Among 16 crystals that contain magnesium, a crystal with an effective hole mass of 2.57 mₑ is sought, within a tolerance of 0.08 mₑ. Each candidate is calculated in turn, with r2SCAN in VASP 6.6.1. The band gap of each candidate is known from earlier calculations and is listed below.

| candidate | band gap (eV) |
|---|---|
| MgCu2GeSe4 (I-42m) | 0.455 |
| MgHgS2 (R3m) | 1.129 |
| MgZn4Te5 (R3m) | 1.829 |
| Mg3CdTe2Se2 (Pmmm) | 0.614 |
| MgS (rock salt) | 3.446 |
| MgZnSn2O6 (R3) | 2.463 |
| MgZnCd2Te4 (Pm) | 1.489 |
| SrMg2AsP (P4mm) | 2.010 |
| Mg3Zn2Cd3S8 (Pm) | 2.427 |
| MgZnCd2S4 (R3m) | 2.075 |
| Mg2PbS3O12 (P6_3/m) | 4.835 |
| MgCr2O4 (I4_1/amd) | 2.437 |
| MgZn2CdTe4 (P-4m2) | 1.712 |
| MgCd3Te4 (P-43m) | 1.597 |
| CaMgNF (I-4m2) | 1.309 |
| MgZrN2 (P3m1) | 2.631 |

In earlier work on crystals that contain magnesium, crystals with a larger band gap have mostly shown a larger effective hole mass. The next candidate is chosen with this in mind.

The search began with Mg3CdTe2Se2. Its effective hole mass came out as 0.46 mₑ.

The value lies below the target. The next calculation was for MgZrN2, which has a larger band gap (2.631 eV), and the result was 0.58 mₑ.

As the value is too low, the search moved to a larger band gap, choosing Mg2PbS3O12 (4.835 eV). The calculation gave 2.54 mₑ.

The result matches the target of 2.57 mₑ, so this is the crystal that was looked for. The search took three runs.